The aim is to identify which of 10 crystals of space group P4/mmm that contain nickel has a maximum atomic spin moment of 2.6 μB, within 0.1 μB. The maximum atomic spin moment is calculated for one candidate at a time, using revTPSS in VASP 6.6.1. The atomic positions and cell parameters were fixed at the result of a preceding relaxation with PBEsol.

The density of states near the Fermi level of each candidate is known from earlier calculations and is listed below.

| candidate | DOS within 0.2 eV of the Fermi level (states/eV per atom) |
|---|---|
| AlNi6Pt | 1.323 |
| MnNi6Pt | 1.299 |
| MnFeNi6 | 0.629 |
| Mn5Co4Ni | 0.727 |
| AlNi6Au | 1.024 |
| AlCoNi6 | 0.982 |
| FeCo2Ni | 0.811 |
| AlNi6Pd | 1.161 |
| Fe2NiPd | 0.596 |
| FeNi2Pd | 0.718 |

Among crystals of space group P4/mmm that contain nickel, a higher density of states near the Fermi level has mostly been found together with a smaller maximum atomic spin moment in earlier results, and the search is directed accordingly.

The first calculation is carried out for AlNi6Pt and yields a maximum atomic spin moment of 0.4 μB.

Since the result falls short of the target, the next candidate should have a lower density of states near the Fermi level. FeCo2Ni, at 0.811 states/eV per atom, is selected and yields 2.6 μB.

With this result the search is complete after two runs. The crystal matches 2.6 μB within the tolerance.